**Which pressure gives the target change in volume per atom for W4TeSe4S3 (P3m1)**

I wanted to find the pressure at which W4TeSe4S3 (P3m1) had a change in volume per atom of -0.982 %, to within 0.100 %, and ran PET-OMat-S+D3(BJ) calculations in UPET 0.3.1 to find it. Only the settings 0.5, 1, 1.5 and 2 GPa were available for runs, so I could not check anything in between.

Starting at 2 GPa, I got -3.437 %. The result from the first run, made at an end setting, was too low. Because no setting existed past that end, the search could only continue in one direction, and 1.5 GPa gave -2.702 %.

The last two runs, joined by a straight line, pointed to about 0.33 GPa. The closest setting I could use was 0.5 GPa, and it gave -0.993 %. Since that was close enough to -0.982 %, no further runs were needed.